Which of 13 crystals of space group I422 has a mean nearest-neighbour distance of 2.3077 Å, within 0.0300 Å? To find out, the mean nearest-neighbour distance is calculated with PBEsol in GPAW, one candidate at a time. The mean atomic mass of all candidates is already available and is shown below.

```
candidate   mean atomic mass (u)
ScNbGe4                       71
NaCuB2Te4                     77
ScNbPb4                      161
AuRhPb4                      188
ScNbSn4                      102
ZnAl4Ni                       39
BaSrO4                        48
NaLiIn2Te4                    96
CsRbAg2F6                     55
In4CuPd                      105
KNaGa2Te4                     89
AuRhBi4                      189
Al4CuRh                       46
```

Among crystals of space group I422, the mean atomic mass and the mean nearest-neighbour distance tend to rise together in earlier results, so a higher mean atomic mass points to a larger mean nearest-neighbour distance. This helps decide where to look.

To start with, BaSrO4 is calculated and gives 1.8935 Å. The value lies below the target. A higher mean atomic mass is needed, and In4CuPd, with 105 u, gives 2.7691 Å. Joining the last two results with a straight line points to a mean atomic mass of about 75 u. Among those still untried, NaCuB2Te4 (77 u) is nearest, and its result is 2.4532 Å. Drawing a straight line through the two latest results suggests a mean atomic mass of roughly 64 u. The nearest remaining candidate is ScNbGe4, at 71 u, which yields 2.7275 Å. ScNbGe4 breaks the rule of thumb by moving away from the target, so more than the mean atomic mass must be at work. The search continues nonetheless. Being too high, the result points towards a lower mean atomic mass, so CsRbAg2F6 is tried next. Its mean atomic mass is 55 u, and it yields 2.3150 Å. This is within the tolerance of the target value, so this crystal is the answer.